The question is which of 14 crystals that contain lanthanum has a density of states near the Fermi level of 0.41 states/eV per atom, within 0.02 states/eV per atom. The density of states near the Fermi level is calculated with r2SCAN in VASP, one candidate at a time.

Here are the volumes per atom of the candidates, taken from calculations done before:

| candidate | volume per atom (Å³) |
|---|---|
| LaPd2P2 (I4/mmm) | 17.6 |
| LaTiAl2O6 (P4/mmm) | 10.1 |
| La3TiO6 (P-62m) | 20.2 |
| LaNi2 (cubic Laves) | 16.3 |
| LaMg2 (cubic Laves) | 28.2 |
| LaGa5Ir (P4/mmm) | 19.5 |
| LaAu (Cmcm) | 27.7 |
| LaGa3Pd2 (P6/mmm) | 18.3 |
| CsLaAs (Imm2) | 36.5 |
| La2Sb (I4/mmm) | 33.0 |
| La2TiCoO6 (Fm-3m) | 12.0 |
| LaInCu2Te2O2 (P4mm) | 19.7 |
| LaAsP2 (C2/m) | 21.5 |
| Li2LaIn (Heusler) | 22.5 |

Among crystals that contain lanthanum, a larger volume per atom has mostly gone together with a higher density of states near the Fermi level in earlier results, and we can use that to pick candidates.

For LaPd2P2, the first one tried, the density of states near the Fermi level is 0.29 states/eV per atom. That is too low, so the next candidate should have a larger volume per atom: LaAsP2, with 21.5 Å³. It gives 0.41 states/eV per atom. So this crystal is the one, found after two runs.